For Sn (diamond), the biaxial strain in the (110) plane is adjusted until the density comes to 5.677 g/cm³, within 0.008 g/cm³. The density is calculated with mBEEF in VASP. Runs are available only at -1, -0.5, 0, +0.5 and +1 %.

Run one is at 0 % and gives 5.596 g/cm³.

So far the result is too low. Because stretching a crystal usually lowers its density, the search moved to −1 %. That run gave 5.677 g/cm³.

No further runs are needed. The tolerance is met.